The task is to pick out, from 14 crystals that contain scandium, a crystal whose effective electron mass is 0.32 mₑ within 0.04 mₑ. Each candidate is calculated in turn with PBEsol, using Quantum ESPRESSO. Here is the minimum direct gap of each candidate, as known from earlier calculations:

```
candidate      structure  minimum direct gap (eV)
ScInCu2O4           R-3m                    1.157
Y3Sc2InN6             Pm                    0.512
YSc2GaN4            R-3m                    1.371
Sc2SiSnO7             Cm                    4.088
Sc2AlIn3N6          Pmm2                    1.135
LaScAl2O6         P4/mmm                    2.503
YScIn2N4            P3m1                    0.814
ScPtSb      half-Heusler                    0.890
ScSbO4              Cmmm                    1.552
ScGaAsP              R3m                    1.180
LaScO3              C2/m                    3.125
CsRb2ScF6           I4/m                    6.333
Sc2AlN3             P3m1                    2.821
Sc3NO3              R-3m                    1.854
```

What helps here is that, for crystals that contain scandium, earlier results show a larger minimum direct gap mostly going with a larger effective electron mass. I picked candidates on that basis. Starting with LaScO3, the result was 1.02 mₑ. The result lies above the target. The next candidate was Y3Sc2InN6, with a smaller minimum direct gap of 0.512 eV, and it gave 0.24 mₑ. A straight line through the last two results puts the target at a minimum direct gap of about 0.780 eV. Of the candidates left, YScIn2N4 comes nearest, at 0.814 eV, and it gave 0.15 mₑ. Here the rule of thumb failed: YScIn2N4 moved the result away from the target. Other things besides the minimum direct gap play a part, and the search went on. Since the result is below the target, I moved to a larger minimum direct gap and took ScSbO4 (1.552 eV), which gave 0.33 mₑ. That matches the target of 0.32 mₑ within the tolerance, so this is the crystal I was looking for. It took four runs to find it.